Finding the biaxial strain in the (100) plane that gives TaAlO4 (Cmmm) a chosen minimum direct gap

The aim here is a minimum direct gap of 1.86 eV for TaAlO4 (Cmmm), to within 0.01 eV, by adjusting the biaxial strain in the (100) plane. Each trial is a calculation with PBE in VASP 6.6.1. It helps to keep in mind that the calculations cover just -1, 0, +1 and +2 %, and nothing beyond these settings.

The first run, at -1 %, gives 1.80 eV. The first run already used a setting at one end of the available range, and its result came out too low. That leaves only settings on one side to try, so the next run uses +1 %. It gives 1.92 eV. Drawing a straight line through the two most recent results points to about 0.0 %. We take the closest setting, 0 %, and get 1.86 eV. The target of 1.86 eV has now been reached closely enough, and the search finishes after three runs.